Goal: find the biaxial strain in the (110) plane at which the minimum direct gap of RbCl (CsCl type) reaches 5.01 eV, within 0.01 eV. Calculations with PBEsol in Quantum ESPRESSO are used to answer this. Available settings for the runs: -1, -0.5, 0, +0.5 and +1 %, and no others.

First run at 0 %: 5.04 eV. The value lies above the target. Since one run cannot tell which direction helps, a second is made at +1 %, with 4.97 eV.

From the last two runs, a linear estimate gives roughly +0.43 %. The closest setting that can be run is +0.5 %, and it yields 5.01 eV. This meets the tolerance. Search finished.